**Screening of crystals of four elements for a target transverse speed of sound**

This search looked for a crystal among 15 crystals of four elements with a transverse speed of sound of 1.60 km/s, within 0.07 km/s. The transverse speed of sound was computed one candidate at a time, with PET-OMat-S in UPET 0.3.1.

For all candidates, the mean atomic mass was already available, as shown in the table.

| candidate | structure | mean atomic mass (u) |
|---|---|---|
| CoNi2Cu2Rh | Pmm2 | 67.7 |
| Zn5TeSeS3 | Imm2 | 63.0 |
| MgCu2SiSe4 | I-42m | 61.9 |
| Al4Ga4As3P5 | Cm | 47.9 |
| NbW3CN3 | P3m1 | 87.3 |
| TiAlCoPt | P4mm | 82.2 |
| BeCu2GeTe4 | I-4 | 89.9 |
| Fe4CoNi5Ru2 | I4mm | 64.8 |
| MgCu2SiS4 | Pmn2_1 | 38.5 |
| NiCu4AgBi2 | Pm | 104.8 |
| TiCrCN | Cm | 31.5 |
| Ta2NbVSi2 | P3m1 | 93.7 |
| Si4GePb2C5 | Cm | 55.0 |
| Y2Pt2BiSb | R3m | 149.8 |
| ScAlBi2O6 | R3 | 58.6 |

The choice was guided by earlier results for crystals of four elements, in which a higher mean atomic mass was mostly found together with a lower transverse speed of sound.

The search began with MgCu2SiS4. Its transverse speed of sound came out as 2.97 km/s. Because the result was too high, the search turned to a higher mean atomic mass. Ta2NbVSi2, with a mean atomic mass of 93.7 u, gave 1.99 km/s. The last two results, joined by a straight line, pointed to a mean atomic mass of about 115.7 u. The next candidate was therefore NiCu4AgBi2, with 104.8 u, and it gave 1.56 km/s. This was the crystal that was being looked for, so the search ended.